Here there are 15 crystals of space group P-3m1, and the goal is the one whose elastic constant C11 comes to 59.9 GPa, within 10.0 GPa. Each candidate is calculated separately with SevenNet-l3i5, using SevenNet. To start with, this is the mean nearest-neighbour distance of each candidate from earlier calculations:

| candidate | mean nearest-neighbour distance (Å) |
|---|---|
| Na3Ta2NbO9 | 2.1568 |
| TaAlN2 | 2.1021 |
| Hf3V3Al6C10 | 2.0752 |
| Sc2GaN3 | 2.2083 |
| Ba3ZrSn2O9 | 2.2676 |
| MnCdS2 | 2.6585 |
| Ba2SrZr3O9 | 2.2889 |
| GePb2S3 | 2.8868 |
| La2O3 | 2.4426 |
| CoAuAs2 | 2.4647 |
| Sr3ZrTi2O9 | 2.1413 |
| ZrCrSb2 | 2.7845 |
| CoCu | 2.4840 |
| Pb3Te2S | 3.1583 |
| HfCrSb2 | 2.7736 |

For crystals of space group P-3m1, earlier results show that the mean nearest-neighbour distance and the elastic constant C11 mostly move in opposite directions, with a larger mean nearest-neighbour distance going along with a lower elastic constant C11, and that guides the search. Beginning with ZrCrSb2, we get an elastic constant C11 of 93.1 GPa. The value lies above the target. A crystal with a larger mean nearest-neighbour distance should help, so GePb2S3 (2.8868 Å) is next, giving 95.1 GPa. The rule of thumb let us down with GePb2S3, whose result moved away from the target. The mean nearest-neighbour distance is only part of the picture, and we continue. We're above the target, so we pick Pb3Te2S, whose mean nearest-neighbour distance of 3.1583 Å is larger. That gives 66.6 GPa. This is the one we wanted, and the search ends after three runs.